### A worked example: the density of Si6SnC7 (R3m) as a function of the biaxial strain in the (0001) plane

The task: find the biaxial strain in the (0001) plane at which Si6SnC7 (R3m) has a density of 4.01 g/cm³, give or take 0.01 g/cm³. Calculations with PET-OMat-S, run in UPET, will answer it. You cannot pick any value you like here. Runs are possible at -2, -1, 0, +1 and +2 %, and at no other settings.

As a first run, we take 0 %. This gives 3.91 g/cm³. So far the value is too low. Since stretching a crystal usually lowers its density, the next setting should lie on the side this points to, so we try -1 %. It gives 3.98 g/cm³.

That moved toward the target but fell short. The next run is at -2 %, further along, and gives 4.05 g/cm³. Since -2 % and -1 % are neighbouring settings and their results lie on opposite sides of 4.01 g/cm³, there is nothing in between to try, and neither result is within the tolerance. The best we can report is -1 %, with 3.98 g/cm³. Linear interpolation between the two gives about -1.4 % as the point where the target would be reached.

Below, each run from the steps above appears once, in the same order as in the text.

| strain (%) | density (g/cm³) |
|---|---|
| 0 | 3.91 |
| -1 | 3.98 |
| -2 | 4.05 |